## Volume per atom of CuAu2Sn3 (P-3m1) as a function of strain along [0001] under uniaxial stress

At which strain along [0001] under uniaxial stress does the volume per atom of CuAu2Sn3 (P-3m1) reach 21.17 Å³, within 0.01 Å³? PBEsol calculations in the unnamed code are used to find out. Calculations are available only at -0.75, 0, +0.75 and +1.5 %.

At 0 %, the first calculation yields 21.09 Å³. The search moves to +1.5 %, because the value is too low and stretching a crystal usually gives it more volume. The result there is 21.21 Å³. The last two runs, joined by a straight line, point to about +1.00 %. At +0.75 %, the nearest setting available, the result is 21.15 Å³. Between the neighbouring settings +0.75 % and +1.5 %, the result crosses 21.17 Å³, but neither setting lands within the tolerance. The nearest result is 21.15 Å³, at +0.75 %. Interpolating linearly between the two gives about +1.00 % for the target.